**On the maximum gap near the Fermi level of point defects in crystals that contain magnesium and the search for a target value**

Among 12 point defects in crystals that contain magnesium, we seek one with a maximum gap near the Fermi level of 0.55 eV within 0.09 eV. The maximum gap near the Fermi level is calculated for one candidate at a time with PBE in VASP 6.6.1. The distance to the site's neighbours of each candidate, known from earlier calculations, is listed below.

```
candidate   crystal structure                                             defect  mean distance to neighbours (Å)
Mg5ZnSe6                 Cmmm                                           8.33% Br                             2.90
Mg2GeO4                 P-3m1                          P-doped, cell of 28 atoms                             2.21
MgTiB2O6                  R-3                         Zr-doped, cell of 40 atoms                             2.10
MgZn3O4                  Pmm2                          N-doped, cell of 32 atoms                             1.99
MgPbSeS                    Cm  25% Cl, −1.6% biaxial strain in the (11-20) plane                             2.94
Mg2ScGa3O8                 Cm                         Pb-doped, cell of 28 atoms                             2.22
MgZn3Cd2O6                 R3                          Y-doped, cell of 24 atoms                             2.18
Mg3ZnO4                  P3m1                         Au-doped, cell of 32 atoms                             2.24
Mg2SnO4                  Imma                         Cu-doped, cell of 28 atoms                             2.03
Ba2MgWO6                Fm-3m                         Ta-doped, cell of 40 atoms                             2.01
MgHfN2                  I-42d                         Al-doped, cell of 32 atoms                             1.93
MgCdTe2                   R3m                         Al-doped, cell of 28 atoms                             2.71
```

For point defects in crystals that contain magnesium, prior data suggest that the distance to the site's neighbours and the maximum gap near the Fermi level move in opposite directions: a larger distance to the site's neighbours mostly coincides with a smaller maximum gap near the Fermi level. This relation is used to guide the search.

We begin with Zr-doped MgTiB2O6, for which the maximum gap near the Fermi level comes out as 2.79 eV. With the result too high, Mg5ZnSe6 with 8.33% Br is selected for its larger distance to the site's neighbours (2.90 Å). Its calculated value is 0.74 eV. This result is too high, so a crystal with a larger distance to the site's neighbours is chosen next: MgPbSeS with 25% Cl, with a distance to the site's neighbours of 2.94 Å. It gives 0.59 eV. The calculated value for MgPbSeS with 25% Cl, 0.59 eV, fulfils the target of 0.55 eV, ending the search after three runs.